The task is to find, among 12 crystals that contain caesium, a crystal with an effective electron mass of 0.91 mₑ, to within 0.03 mₑ. Each candidate is calculated separately with LAK in VASP. Earlier calculations provide a useful starting point. The table lists the band gap of every candidate.

```
candidate	structure	band gap (eV)
CsZnP	P-6m2	1.111
CsS3F	R3m	2.144
CsZnAs	P-6m2	0.749
CsCdBr3	P6_3/mmc	3.619
CsSnBr3	cubic perovskite	0.984
CsPbF3	R3c	4.192
Cs4SnPb3Br12	Im-3m	1.949
CsPt2S3	R-3m	1.522
CsSnF3	R3c	3.927
CsSrBr2Cl	Pm	4.948
CsSrBrCl2	P4mm	5.232
CsPbBr3	cubic perovskite	2.390
```

Among crystals that contain caesium, a larger band gap has mostly gone with a larger effective electron mass in earlier results. This helps us decide which candidate to try. First in line is CsPt2S3. The calculated effective electron mass is 0.53 mₑ. The result falls short of the target. So we look for a larger band gap and take Cs4SnPb3Br12, with 1.949 eV. Its result is 0.24 mₑ. The result for Cs4SnPb3Br12 moved away from the target, against the rule of thumb. So the band gap is not all that matters. The search goes on. We are below the target, so the next crystal should have a larger band gap. CsPbBr3 fits, with 2.390 eV, and gives 0.25 mₑ. The value is below the target. We therefore choose CsCdBr3, which has a larger band gap of 3.619 eV, and obtain 0.35 mₑ. We are below the target, so the next crystal should have a larger band gap. CsPbF3 fits, with 4.192 eV, and gives 0.90 mₑ. This is within the tolerance of the target, so this crystal is the one we were looking for.